# Control of the density of CsAgF3 (I4/mcm) by the biaxial strain in the (100) plane

We ask at which biaxial strain in the (100) plane the density of CsAgF3 (I4/mcm) reaches 5.84 g/cm³ within 0.01 g/cm³, and answer this with r2SCAN calculations in VASP. We compute this quantity only at -3.6, -2.4, -1.2 and 0 %.

The search begins at 0 %, which yields 5.66 g/cm³. With the current value too low, we turn to -1.2 %, because stretching a crystal usually lowers its density. This run yields 5.72 g/cm³. A linear estimate from the last two runs puts the target near -3.6 %, so we run at -3.6 %, the closest available setting, and obtain 5.84 g/cm³. This result lies within the tolerance, and the search ends.

The table below lists all runs described above in the order in which we performed them.

```
strain (%)  density (g/cm³)
0                      5.66
-1.2                   5.72
-3.6                   5.84
```